### Search over the biaxial strain in the (010) plane for a target minimum direct gap of LaScAl2O6 (Imm2)

Using r2SCAN in VASP, we searched for the biaxial strain in the (010) plane at which the minimum direct gap of LaScAl2O6 (Imm2) came to 4.102 eV, within 0.010 eV. The atomic positions and cell shapes came from an earlier relaxation with PBEsol. Runs were possible only at the settings 0, +1.5, +3 and +4.5 %, so the calculations were limited to these values.

The first run, at 0 %, gave 4.242 eV. Since the first run had been at the end of the available settings and its value was too high, the remaining candidates all lay on one side. Running +1.5 % next gave 4.173 eV. From a straight line through the two most recent runs, the target lay at about +3.0 %. The next run was made at +3 %, the nearest available setting, and gave 4.108 eV. This was within the tolerance of the target, so the search ended.